Question: which strain along [100] under uniaxial stress brings the volume per atom of NbPS (Immm) to 16.33 Å³, within 0.01 Å³? We use MACE-MPA-0 calculations in MACE to find out. You can run the calculation at 0, +0.5, +1 and +1.5 %, but at no other setting.

We start at 0 %. The result is 16.29 Å³. So far the result is too low. We use a known fact here: stretching a crystal usually gives it more volume. This points to +1 %, which gives 16.37 Å³.

From the last two runs, a straight line points to about +0.50 %. We use +0.5 %, the nearest available setting. The result is 16.33 Å³. This lies within the tolerance. The search took three runs.